Aim: to find which of 11 films with (11-20) faces that contain selenium has a band gap of 0.49 eV, within 0.08 eV. The band gap is calculated with PBEsol in the unnamed code, one candidate at a time.

The candidates and their mean nearest-neighbour distance, as obtained in earlier calculations, are set out below.

| candidate | crystal structure | film | mean nearest-neighbour distance (Å) |
|---|---|---|---|
| CdPbSeS(11-20) | R3m | 6.3 Å | 2.59 |
| Mn2TeSe(11-20) | R3m | 4.2 Å | 2.50 |
| Zn4Se3S(11-20) | R3m | 5.9 Å | 2.35 |
| Zn2Cd3Se2S3(11-20) | R3m | 8.1 Å | 2.39 |
| MgZnSe2(11-20) | R3m | 10.2 Å | 2.44 |
| Zn2BeSe2S(11-20) | P3m1 | 5.7 Å | 2.23 |
| Pb5Te3Se2(11-20) | R-3m | 6.7 Å | 2.92 |
| Hg2TeSe(11-20) | P3m1 | 11.2 Å | 2.66 |
| InHgPSe(11-20) | R3m | 10.5 Å | 2.52 |
| Cd3SeS2(11-20) | P-3m1 | 5.8 Å | 2.67 |
| ZnAl4As4Se(11-20) | R3m | 4.0 Å | 2.38 |

For films with (11-20) faces that contain selenium, previous results show that the band gap is mostly smaller where the mean nearest-neighbour distance is larger. The next candidate is chosen with this in mind.

1. The first candidate is ZnAl4As4Se(11-20), and its band gap comes out at 1.90 eV.
2. Since the value lies above the target, Hg2TeSe(11-20) is chosen for its larger mean nearest-neighbour distance of 2.66 Å. Its result is 0.49 eV.

This crystal is therefore the one sought, and no further candidates are examined.